Among 10 crystals that contain sodium, we search for one with a band gap of 4.4 eV within 0.2 eV, calculating each candidate separately with PBEsol in FLEUR. Each candidate's mean atomic mass is known in advance and is given in the following table.

```
candidate                  mean atomic mass (u)
Na2CaSnO4 (C2/m)                           33.6
Na4BrCl3 (Pm-3m)                           34.8
NaSnS2 (Fd-3m)                             51.5
NaLiBr2 (P4/mmm)                           47.4
NaTaO3 (R-3)                               50.4
CsNa2Sb (Heusler)                          75.2
Na3Ag2 (P4/mmm)                            56.9
NaTaO3 (cubic perovskite)                  50.4
Na5Li3O4 (P-43m)                           16.6
NaRePb2O6 (Fm-3m)                          72.0
```

Earlier results for crystals that contain sodium show that those with a higher mean atomic mass mostly have a smaller band gap. This was used to guide the choice of the next candidate. We start with NaRePb2O6, which gives a band gap of 1.4 eV. This is too low, so a crystal with a lower mean atomic mass is next: NaLiBr2, whose mean atomic mass is 47.4 u. It gives 4.4 eV. This crystal meets the target within the tolerance, which ended the search after two runs.